Finding the share of Ga replaced by Al that gives GaSb (zinc blende) a chosen volume per atom

The aim here is to find the share of Ga replaced by Al at which GaSb (zinc blende) has a volume per atom of 30.255 Å³, within 0.010 Å³. The volume per atom was calculated with PBE in VASP. The setting can take only the values 0, 25, 50, 75 and 100 %, and no other values were available for the calculations.

The first run, at 0 %, gives 30.047 Å³.

Because the first run was made at an extreme setting and its value came out too low, the search can move in one direction only. With 50 %, the result is 30.124 Å³.

The value approached the target without reaching it, so the next run is further along, at 75 %. This yields 30.195 Å³.

The linear estimate based on the last two runs is about 96 %. At 100 %, the nearest setting available, the result is 30.257 Å³.

That result lies within the tolerance, so the search stops after four runs.